## Finding the pressure that sets the volume per atom of ZnS (wurtzite)

We seek the pressure that brings the volume per atom of ZnS (wurtzite) to 18.6 Å³. The tolerance is 0.1 Å³. Calculations use Stillinger-Weber in LAMMPS. Calculations are available only at 0, 2.5, 5 and 7.5 GPa.

The first run, at 2.5 GPa, gives 19.2 Å³. Because pressure lowers the volume per atom, a result that is too high points to 5 GPa. That setting gives 18.9 Å³. Drawing a straight line through the last two results points to about 7.5 GPa. At the nearest setting, 7.5 GPa, the result is 18.6 Å³. This is within the tolerance of the target, so the search stops.